Sought is the one among 13 crystals that contain platinum whose density equals 8.479 g/cm³ within 0.200 g/cm³. Each candidate is calculated in turn with PBE+D3(BJ) using the unnamed code. The mean atomic mass, already known, is listed for each candidate below.

```
candidate  structure  mean atomic mass (u)
Pt3SnSe7S         Pm                   107
PtSn2          P-3m1                   144
PdPtSe4         P2/m                   103
PtSnTe4         C2/m                   137
ZrPtSe4        P-3m1                   100
PtSnSe2S2       P2/m                    89
PtPb2          P-3m1                   203
PtReS4          P2/m                    85
TiPtSnSe6         Cm                    93
ZrPtS4          P2/c                    69
CdPtSb3         I4mm                   135
PtW3Se6S2       P3m1                   107
PtSnS4         P-3m1                    74
```

In earlier results for crystals that contain platinum, those with a higher mean atomic mass were mostly the ones with a higher density. This is used to pick the next candidate.

A first calculation, for CdPtSb3, yields a density of 9.789 g/cm³.

Since the result is too high, the next candidate has a lower mean atomic mass. Pt3SnSe7S, with 107 u, gives 8.529 g/cm³.

That is close enough to 8.479 g/cm³, so the search stops after two runs.